## Selecting from crystals of space group Pm-3m that contain bromine by band gap

The question is which of 9 crystals of space group Pm-3m that contain bromine has a band gap of 2.28 eV, within 0.20 eV. The band gap is calculated for one candidate at a time with PBE0@PBE in GPAW 26.7.0. Before these calculations, all structures were relaxed with PBEsol. For every candidate, the known mean atomic mass is given in the following table.

```
candidate,mean atomic mass (u)
Ag4IBr3,99.8
Ca3AsBr3,62.1
Li4I3Br,61.0
Li4IBr3,49.3
K3LiBr4,55.5
Li4Br3Cl,37.9
Li4BrCl3,26.8
KLi3Br4,47.4
Ag4I3Br,111.5
```

Earlier results for crystals of space group Pm-3m that contain bromine show that those with a higher mean atomic mass mostly have a smaller band gap, and this guides the choice.

The first candidate is Ca3AsBr3, with a band gap of 3.31 eV.

With the result too high, Ag4IBr3 is chosen for its higher mean atomic mass of 99.8 u. It yields 2.38 eV.

Its value matches the target of 2.28 eV within the tolerance, so the search ends here.